This entry records a search among 11 crystals that contain lead for one with a mean nearest-neighbour distance of 2.971 Å, within 0.004 Å. Candidates are calculated one after another with r2SCAN+SOC, using VASP. For each candidate, the mean atomic mass is known in advance:

| candidate | structure | mean atomic mass (u) |
|---|---|---|
| PbSe | rock salt | 143.1 |
| Sn3PbSe2S2 | P4/mmm | 98.2 |
| Pb2SeS | P4/mmm | 131.4 |
| MgPb4Te3Se2 | I-4m2 | 139.4 |
| Sn3PbSeS3 | P4/mmm | 92.3 |
| SnPb4Se2S3 | I4/mmm | 120.2 |
| SiPbC2 | P-4m2 | 64.8 |
| PbS | rock salt | 119.6 |
| Sn3PbSe3S | P4/mmm | 104.0 |
| Sn3PbS4 | Pm-3m | 86.4 |
| Mg2Pb | antifluorite | 85.3 |

In earlier results for crystals that contain lead, those with a higher mean atomic mass have mostly had a larger mean nearest-neighbour distance. This trend, which holds for crystals that contain lead, is used to guide the choice.

Starting with PbS, the result is 2.976 Å. As the result is too high, the search moves to a lower mean atomic mass, choosing Sn3PbSe3S (104.0 u). This gives 2.993 Å. For Sn3PbSe3S the result moves away from the target, which shows that the mean atomic mass does not decide everything. As the result is too high, the search moves to a lower mean atomic mass, choosing Sn3PbSe2S2 (98.2 u). This gives 2.970 Å. This is the crystal that matches 2.971 Å, so the search finishes here.